To settle which pressure yields a lattice parameter c of 5.72 Å for KScSn2O6 (Amm2), within 0.01 Å, a series of LDA calculations was run in VASP. Runs are available at 0, 4, 8 and 16 GPa and at no other settings.

Starting at 0 GPa, the calculation returns 5.80 Å.

So far the result is too high. Physics offers a guide here: pressure usually shortens the lattice parameters. Following that hint, the next run uses 4 GPa and yields 5.73 Å.

The result sits close enough to the target to count as a hit, and the search finishes after two runs.